We have 15 crystals of space group Immm and want one whose density of states near the Fermi level is 0.43 states/eV per atom, give or take 0.03 states/eV per atom. The density of states near the Fermi level is calculated with FLEUR at the LDA level, one crystal at a time. The crystal structures used here had already been relaxed with r2SCAN, which is a different method. The mean atomic mass is already known for all the candidates. It is listed below.

```json
[
  {"candidate": "HfTi4N5", "mean atomic mass (u)": 44},
  {"candidate": "ZrTi2C3", "mean atomic mass (u)": 37},
  {"candidate": "Sr2CuO3", "mean atomic mass (u)": 48},
  {"candidate": "TaNb2N3", "mean atomic mass (u)": 68},
  {"candidate": "Ca2CuO3", "mean atomic mass (u)": 32},
  {"candidate": "NiCu2", "mean atomic mass (u)": 62},
  {"candidate": "NiAg2", "mean atomic mass (u)": 91},
  {"candidate": "TaNb2C3", "mean atomic mass (u)": 67},
  {"candidate": "VNi2", "mean atomic mass (u)": 56},
  {"candidate": "Ti2VC3", "mean atomic mass (u)": 30},
  {"candidate": "HfTa2C3", "mean atomic mass (u)": 96},
  {"candidate": "Ta2VC3", "mean atomic mass (u)": 75},
  {"candidate": "TaNb2P3", "mean atomic mass (u)": 77},
  {"candidate": "NiRu2", "mean atomic mass (u)": 87},
  {"candidate": "NiIr2", "mean atomic mass (u)": 148}
]
```

In earlier results for crystals of space group Immm, the mean atomic mass and the density of states near the Fermi level mostly rise together, with a higher mean atomic mass going with a higher density of states near the Fermi level. This tells us which candidate to pick.

We start with TaNb2N3, whose density of states near the Fermi level comes out as 0.47 states/eV per atom. We are above the target, so we go to NiCu2, whose mean atomic mass is lower at 62 u. This gives 0.58 states/eV per atom. For NiCu2, the result moved away from the target, not towards it. The mean atomic mass clearly does not tell the whole story, so the search goes on. We are above the target, so we go to HfTi4N5, whose mean atomic mass is lower at 44 u. This gives 0.41 states/eV per atom. That is close enough to the target of 0.43 states/eV per atom, so the search ends with this crystal.